**Selection of crystals of space group R3m by volume per atom**

The objective is to find, among 8 crystals of space group R3m, a crystal whose volume per atom is 23.752 Å³ within 0.300 Å³. Each candidate is calculated separately with PET-OMAD-S in UPET 0.3.1. Each candidate is listed below together with its known mean atomic mass.

```
candidate	mean atomic mass (u)
Sn4SeS7	64.9
Na2Cd3Se3S	72.5
MgHgS2	72.3
Cd4HgSe4S	99.8
CdHgTeS	118.2
GaSb3As3P	86.3
Ga2BiSb	117.5
ZnGeSeC	57.2
```

Earlier results for crystals of space group R3m show that those with a higher mean atomic mass mostly have a larger volume per atom. This guides the choice of the next candidate.

The search begins with Na2Cd3Se3S. Its volume per atom is calculated as 26.835 Å³. The result lies above the target, so ZnGeSeC is taken next because of its lower mean atomic mass of 57.2 u. It gives 16.270 Å³. Drawing a straight line through the two most recent results gives a mean atomic mass of roughly 68.0 u. Among those left, Sn4SeS7 (64.9 u) is nearest and yields 23.292 Å³. The linear estimate based on the last two results corresponds to a mean atomic mass of approximately 65.4 u. The next candidate is therefore MgHgS2, with 72.3 u, which gives 23.848 Å³. The search is therefore complete, with this crystal as the result after four runs.